It is asked which of 11 crystals of space group I4/mmm that contain carbon has a Debye temperature of 499 K, within 8 K. The Debye temperature is calculated with SevenNet-l3i5 in SevenNet 0.13.0 for one candidate at a time. Values of the mean atomic mass, known beforehand for every candidate, are collected in the following table.

| candidate | mean atomic mass (u) |
|---|---|
| Ti3C2N | 30 |
| TiTa2Mo2C5 | 66 |
| HfTi2C3 | 52 |
| Zr4TaC5 | 61 |
| TiTa2V2C5 | 57 |
| Zr2HfCN2 | 67 |
| Hf3C2N | 96 |
| TaNb2C3 | 67 |
| Cd4CF4 | 60 |
| Zr3C2N | 52 |
| HfTa2C3 | 96 |

For crystals of space group I4/mmm that contain carbon, a higher mean atomic mass has mostly been found to go with a lower Debye temperature in earlier results, and the choice of the next candidate is guided accordingly.

The search begins with Zr2HfCN2, and its Debye temperature is found to be 562 K. Since the value exceeds the target, a candidate with a higher mean atomic mass is chosen, namely Hf3C2N (96 u). The calculation yields 498 K. The result lies within the tolerance of the target, so this is the crystal that was looked for, and the search is concluded after two runs.